**Tuning the minimum direct gap of Al3GaSb2P2 (P-4m2) through the biaxial strain in the (001) plane**

The aim is to find the biaxial strain in the (001) plane at which Al3GaSb2P2 (P-4m2) has a minimum direct gap of 0.73 eV, to within 0.01 eV. The runs use PBE in CP2K. Keep in mind that runs are restricted to 0, +1, +2 and +3 %.

The search begins at 0 %, with a result of 0.80 eV.

Too high on the first run, at the edge of the range. Only one direction is left to search. With +2 %, the result is 0.74 eV.

Close enough to the target of 0.73 eV. The search ends after two runs.